## Which share of Sb replaced by Se gives TaNbSb2 (Imm2) the wanted lattice parameter a

At which share of Sb replaced by Se does TaNbSb2 (Imm2) have a lattice parameter a of 3.6656 Å, within 0.0030 Å? The calculations below, done with PBEsol in VASP 6.6.1, answer this. The setup allows runs at 0, 5.56, 10 and 25 % and at no other settings.

Run one, at 25 %: 3.6311 Å. With the first run at the limit of the range giving a value that was too low, every remaining setting lies on one side of it. Next in line was 5.56 %, which gave 3.6856 Å. From a straight line through the last two points, the target falls at about 12.7 %. At 10 %, the nearest setting, the result is 3.6647 Å. That is within the tolerance of the target, so the search ends here.